## Search among crystals that contain lead for a specified effective electron mass

Calculations with PBEsol in VASP were performed for one candidate at a time, in order to identify among 14 crystals that contain lead one whose effective electron mass is 0.279 mₑ, within 0.020 mₑ. The minimum direct gap of each candidate, as known from earlier calculations, is listed in the following table.

| candidate | minimum direct gap (eV) |
|---|---|
| BePb4SeS4 (Cm) | 1.15 |
| BaTiSnPbO6 (I-4) | 2.93 |
| Li2MgPbAsPO8 (P3) | 4.43 |
| CdPb3Te3Se (Amm2) | 0.49 |
| ScPb2SbO6 (P4/mmm) | 2.17 |
| Mg4Pb4SeS7 (Cm) | 1.62 |
| ZrSiPb2O6 (P4mm) | 2.05 |
| Si2PbN4 (Cc) | 1.14 |
| Sr2ZrPbO6 (Fm-3m) | 2.74 |
| Cs2GePbO4 (C2) | 2.55 |
| BePbSeS (P3m1) | 0.67 |
| Pb2SbPO6 (Pmm2) | 0.84 |
| BaZrSnPbO6 (Pmmm) | 3.22 |
| K2SnPbO4 (P-6m2) | 1.21 |

In the search, use was made of the tendency, seen in earlier results for crystals that contain lead, of a larger minimum direct gap to go mostly with a larger effective electron mass.

The calculation for BaZrSnPbO6, taken first, gave 0.443 mₑ. Too high a result led to the choice of a crystal with a smaller minimum direct gap, namely Sr2ZrPbO6 (2.74 eV), which yielded 0.377 mₑ. A straight line through the last two results indicates a minimum direct gap near 2.03 eV. Among those left, ZrSiPb2O6 (2.05 eV) is nearest and gave 0.254 mₑ. A straight line through the last two results places the target at a minimum direct gap of about 2.19 eV. Of the remaining candidates, ScPb2SbO6 comes nearest (2.17 eV), and it gave 0.287 mₑ. The search was accordingly concluded, this crystal being the one that was looked for.